This report follows a search among 12 crystals that contain hafnium. The target is a minimum direct gap of 1.70 eV within 0.10 eV, and we calculate each candidate with PBEsol in the unnamed plane-wave code.

Earlier calculations provide the formation energy of each candidate, listed below.

```
candidate  structure  formation energy (eV/atom)
HfAlCN          P3m1                     −0.4377
Hf3N2O3         Cmcm                     −2.7582
HfSn3O8        P-42m                     −2.0796
Zr2HfO6        P-3m1                     −3.4813
HfSiSn2O8       P3m1                     −2.0957
LaHfNO2         Pmma                     −2.7687
HfSi5N8         R-3m                     −1.0177
HfTiS4        P2_1/m                     −1.4131
HfSnS4        P2_1/m                     −0.8926
Hf3TiO8         Pmm2                     −3.3700
MgHf2ZnO6         R3                     −2.9003
Ba2HfO4       I4/mmm                     −3.2157
```

The choice follows a trend from earlier results for crystals that contain hafnium: where the formation energy is higher, the minimum direct gap is mostly smaller. Our first calculation, for HfSiSn2O8, yields a minimum direct gap of 2.86 eV. To bring the value down, we take HfSi5N8, a crystal with a higher formation energy of −1.0177 eV/atom. The result is 1.74 eV. This crystal meets the criterion, and the search closes.